## Finding the biaxial strain in the (100) plane that sets the mean nearest-neighbour distance of CaClF (P4/nmm)

At which biaxial strain in the (100) plane does the mean nearest-neighbour distance of CaClF (P4/nmm) reach 2.5463 Å, within 0.0005 Å? Calculations with r2SCAN in VASP 6.6.1 answer this. Only the values 0, +1.2, +2.4 and +3.6 % can be sampled in the calculations.

We start at 0 %. The result is 2.5510 Å.

Run one used the outermost setting, and the value came out too high. The remaining settings are all on one side. The search moved to +1.2 %. This run gave 2.5466 Å. The result is within the tolerance, so the search stops. In total we made two runs.